### Searching crystals of two elements for a wanted density

The goal is a density of 4.951 g/cm³, within 0.400 g/cm³. The candidates are 14 crystals of two elements. We calculate them one after the other with PW91, using SIESTA.

Below is the mean atomic mass of each candidate. These values are already known.

| candidate | structure | mean atomic mass (u) |
|---|---|---|
| YSb | rock salt | 105 |
| RbW3 | Fm-3m | 159 |
| Cu3Ir | Cu3Au type | 96 |
| LiPt3 | Cu3Au type | 148 |
| Hf2V | P-6m2 | 136 |
| LaP | rock salt | 85 |
| Ta2Cu | P4/mmm | 142 |
| ScAg | CsCl type | 76 |
| FeCu | P4/mmm | 60 |
| LuAl3 | Cu3Au type | 64 |
| Ca2Sb | I4/mmm | 67 |
| PdSi | CsCl type | 67 |
| NiSi | Pmmn | 43 |
| TiC | rock salt | 30 |

For crystals of two elements, earlier results show that a higher mean atomic mass mostly goes with a higher density. We use this to pick the next candidate. For YSb, the first candidate, the density is 5.866 g/cm³. The result is too high, so we go to a lower mean atomic mass. The next candidate is Cu3Ir (mean atomic mass 96 u). We get 12.603 g/cm³. Cu3Ir gives a result further from the target. This contradicts the rule of thumb. Other things besides the mean atomic mass matter. We keep searching. Being above the target, the result calls for a lower mean atomic mass. The next candidate, TiC at 30 u, gives 4.861 g/cm³. This is the crystal we were looking for.